Among 10 films with (11-20) faces that contain arsenic, I search for an electron affinity of 3.7 eV within 0.1 eV, using PBEsol in VASP for one candidate after another.

The band gap of each candidate is known from earlier calculations and is listed below.

```
candidate             crystal structure                     film  band gap (eV)
AlGa2In2As5(11-20)                  R3m                    4.1 Å          1.578
Ga2AsP(11-20)                      P3m1                    9.8 Å          1.323
Al4InAs3P2(11-20)                   R3m                    6.0 Å          0.340
AlGaAsN(11-20)                      R3m                    3.5 Å          2.201
Al3AsP2(11-20)                     P3m1                    5.9 Å          0.286
MgCdAsCl(11-20)                    P3m1                    6.6 Å          0.622
AlBAs2(11-20)                       R3m                    9.2 Å          0.337
Zn7Al7As2P5S7(11-20)                  –  13 Å, As at the surface          1.671
Al2Ga3Sb2As3(11-20)                 R3m                    4.1 Å          1.471
ZnGeAs2(11-20)                      R3m                    4.0 Å          0.979
```

Among films with (11-20) faces that contain arsenic, those with a larger band gap have mostly shown a smaller electron affinity in earlier results. I relied on this when selecting candidates.

Starting with ZnGeAs2(11-20), I obtain an electron affinity of 4.4 eV.

That is too high, so I take a crystal with a larger band gap next: AlGa2In2As5(11-20), with 1.578 eV. It gives 3.7 eV.

So this crystal is the one I was looking for, found after two runs.